I search 15 crystals of space group P2/m that contain nitrogen for a formation energy of −1.8314 eV/atom ± 0.0600 eV/atom, calculating one candidate after another with PBE in VASP.

Earlier calculations supply the following mean nearest-neighbour distances for the candidates.

| candidate | mean nearest-neighbour distance (Å) |
|---|---|
| HfTi2NbN4 | 2.166 |
| Sc2AlGa3N6 | 2.137 |
| Ta3WN4 | 2.224 |
| Sc7GaN8 | 2.231 |
| Hf5Nb3N8 | 2.215 |
| Sc6AlInN8 | 2.215 |
| Sc5InN6 | 2.250 |
| FeMo3N4 | 2.131 |
| Sc2InBN4 | 1.768 |
| ZrTi2VC2N2 | 2.135 |
| HfTaNb2N4 | 2.209 |
| WMoN | 2.157 |
| ZrMo3N4 | 2.190 |
| YSc5N6 | 2.261 |
| Sc2GaInN4 | 2.236 |

For crystals of space group P2/m that contain nitrogen, earlier results show mean nearest-neighbour distance and formation energy mostly moving in opposite directions: a larger mean nearest-neighbour distance usually means a lower formation energy. I pick candidates accordingly.

My first run is for Sc2GaInN4. The formation energy is −0.8131 eV/atom. The result is above the target. Next is YSc5N6, whose mean nearest-neighbour distance is larger at 2.261 Å. It gives −1.8523 eV/atom. It matches the target of −1.8314 eV/atom, and I stop after two runs.